**A crystal with a given elastic constant C33 among crystals that contain aluminium**

We search 8 crystals that contain aluminium for an elastic constant C33 of 67.7 GPa, within 7.0 GPa. Each candidate is calculated in turn with SevenNet-0 in SevenNet. For each candidate, the volume per atom from earlier calculations is shown in the table.

```
candidate          volume per atom (Å³)
Al4Ni2PtRu (R-3m)                  13.1
AlGa2P3 (P3m1)                     20.9
NaAlPt3 (P6/mmm)                   17.5
LaAl2Pb2 (P-3m1)                   28.7
Al2NiCu (P3m1)                     13.5
Al2RhRu (P4/mmm)                   13.6
Al2Ga5Sb4P3 (R3m)                  25.7
Zn2AlGa3O8 (R-3m)                  10.5
```

For crystals that contain aluminium, a larger volume per atom mostly goes with a lower elastic constant C33. The choice of candidate follows this.

First candidate: Al2RhRu. Result: 258.1 GPa. This is too high. A crystal with a larger volume per atom is next: LaAl2Pb2, with 28.7 Å³. It gives 68.5 GPa. That is within the tolerance, so this crystal is the one sought. The search took two runs.